## Crystals of three elements with a prescribed effective hole mass

Among 11 crystals of three elements, the one sought has an effective hole mass of 2.0 mₑ, allowing 0.1 mₑ. Its effective hole mass is obtained candidate by candidate with r2SCAN in GPAW 26.7.0. Earlier calculations give the minimum direct gap of each candidate, as listed below.

| candidate | minimum direct gap (eV) |
|---|---|
| Zn6Se5S (Cm) | 1.9 |
| AlIn3As4 (Pm) | 0.6 |
| La2Ti2O7 (Fd-3m) | 3.3 |
| LuNiSb (half-Heusler) | 1.3 |
| Si7SnC8 (P3m1) | 3.0 |
| In2SnF6 (Fm-3m) | 3.5 |
| Ti2Si3C5 (P3m1) | 1.5 |
| AlIn3P4 (P-43m) | 1.7 |
| NbFeBi (half-Heusler) | 1.5 |
| Zn2CdTe3 (Cmc2_1) | 1.6 |
| Ca3SeS2 (P-6m2) | 3.0 |

Among crystals of three elements, a larger minimum direct gap has mostly gone with a larger effective hole mass in earlier results, and the search uses this to choose.

Starting with NbFeBi gives 1.0 mₑ. With the result too low, Si7SnC8 is chosen for its larger minimum direct gap of 3.0 eV. It returns 0.6 mₑ. Against expectation, the result for Si7SnC8 moves away from the target, so minimum direct gap is not the only influence. With the result too low, In2SnF6 is chosen for its larger minimum direct gap of 3.5 eV. It returns 2.0 mₑ. Here the crystal that was looked for is found, and no further candidates are needed.